# Searching crystals that contain indium for a target density of states near the Fermi level

This search covers 12 crystals that contain indium. The goal is a density of states near the Fermi level of 0.45 states/eV per atom within 0.01 states/eV per atom, and candidates are calculated one after another using PBE+D3 in VASP. Structural relaxation was done separately, with PBEsol, ahead of the calculations reported here. The candidates and their known mean atomic mass are listed below.

```
candidate          mean atomic mass (u)
InCd (Pmmn)                      113.61
In2AuSb3 (Imm2)                  131.98
InCd (P4/nmm)                    113.61
InCu3O2 (R-3m)                    56.24
In2PF (P4/nmm)                    69.90
InCuAg2 (I-4m2)                   98.53
In3Ag3SnSb (Pmm2)                113.57
InAuTe2 (R3m)                    141.75
In2SbF (P4/nmm)                   92.60
GaIn2AsN2 (Imm2)                  67.05
In3BAs4 (R3m)                     81.87
GaInSbAs (P3m1)                   95.31
```

Earlier results for crystals that contain indium show that those with a higher mean atomic mass mostly have a higher density of states near the Fermi level. We use this to guide the choice of the next candidate.

Starting with In2SbF, we obtain 0.39 states/eV per atom.

Since the value is too low, the next choice is InCuAg2, whose mean atomic mass of 98.53 u is higher. It yields 0.29 states/eV per atom.

The rule of thumb failed for InCuAg2, whose result moved away from the target. Mean atomic mass is only part of the picture, and the search goes on. Since the value is too low, the next choice is In2AuSb3, whose mean atomic mass of 131.98 u is higher. It yields 0.45 states/eV per atom.

That meets the requirement, and this crystal is the one the search was after. The search took three runs.